## A search through crystals of space group Cm that contain copper for a specific shear modulus

The question is which of 10 crystals of space group Cm that contain copper has a shear modulus of 67.0 GPa, within 0.8 GPa. The shear modulus is calculated with EAM in LAMMPS 22 Jul 2025, one candidate at a time.

Here are the volumes per atom of the candidates, taken from calculations done before:

| candidate | volume per atom (Å³) |
|---|---|
| Co2CuPt | 11.87 |
| Co3NiCu2 | 11.31 |
| CoNi4Cu | 11.17 |
| CoCu5Pt | 11.71 |
| NiCu2Pt | 11.73 |
| Co2CuAg | 13.10 |
| CoCu | 11.47 |
| Co4NiCu5 | 11.50 |
| NiCu3Pt2 | 12.09 |
| Ni5Cu | 11.16 |

What helps in picking candidates is that, for crystals of space group Cm that contain copper, earlier results mostly pair a larger volume per atom with a lower shear modulus. First up is NiCu3Pt2, with a shear modulus of 50.3 GPa. We are below the target, so I chose Ni5Cu, which has a smaller volume per atom (11.16 Å³). The calculation gives 72.4 GPa. To bring the value down, the next candidate needs a larger volume per atom. That is CoCu, with 11.47 Å³, which gives 60.2 GPa. The linear estimate through the last two runs is a volume per atom near 11.30 Å³. The best match left is Co3NiCu2, with 11.31 Å³, giving 65.4 GPa. Fitting a straight line to the last two results gives a volume per atom of about 11.26 Å³. The remaining candidate closest to that is CoNi4Cu (11.17 Å³), and it comes out at 71.2 GPa. The search stops here with nothing found. Based on the runs so far and the rule used to pick candidates, the volume per atom of the crystal we are looking for has to be between 11.17 Å³ and 11.31 Å³. Of the candidates not yet tried, none lands inside that window. For reference, the best we saw was 65.4 GPa for Co3NiCu2.